The lattice parameter a of CoCuAg (Imm2) is to be brought to 2.698 Å (tolerance 0.002 Å) by varying the pressure. Each run uses PET-OMat-S in UPET. Available settings for the runs: 0, 3, 6 and 9 GPa. No other values can be run.

First run at 3 GPa: 2.681 Å.

Value too low at this point. Because pressure usually shortens the lattice parameters, the correction points toward 0 GPa. Run at 0 GPa: 2.698 Å.

That meets the target 2.698 Å within tolerance. Search stopped after two runs.